Calculations with HSE06 in the unnamed code are used to identify which of 16 crystals that contain magnesium has a formation energy of -2.334 eV/atom, within 0.100 eV/atom. The candidates are treated one at a time.

For each candidate, the volume per atom has been obtained in earlier calculations. These values are as follows.

```
candidate,volume per atom (Å³)
Mg6Te5Se (C2/m),25.1
MgTi2O5 (Cmcm),11.3
Mg2Zn2HgSe5 (I-4m2),25.6
Mg2Si (antifluorite),21.2
Mg2TaO3 (P-3m1),9.7
MgHgS2 (Cm),24.2
MgZnGe2As4 (I-4),23.8
MgCdTe2 (Cm),34.5
MgGaInTe4 (I-4),34.1
MgTiO3 (R-3),10.2
MgHgTe2 (I-42d),34.5
MgZn3Se4 (Cm),24.0
MgSc3O (Pm-3m),17.9
MgZr2O5 (Cmcm),13.4
MgMnF6 (Fm-3m),13.5
Mg4Te3S (Cm),30.6
```

Within crystals that contain magnesium, earlier results show a higher formation energy mostly accompanying a larger volume per atom, which guides the selection.

The first candidate is Mg4Te3S, whose formation energy comes out as -1.137 eV/atom. This is too high, so a crystal with a smaller volume per atom is taken next: Mg2Si, whose volume per atom is 21.2 Å³. It gives -0.190 eV/atom. The value obtained for Mg2Si departs from the target rather than approaching it. This shows that the volume per atom is not the only relevant factor, and further candidates are considered. Since the value is too high, a candidate with a smaller volume per atom follows, namely Mg2TaO3 with 9.7 Å³. The calculation gives -2.314 eV/atom. This identifies the crystal sought, after three runs.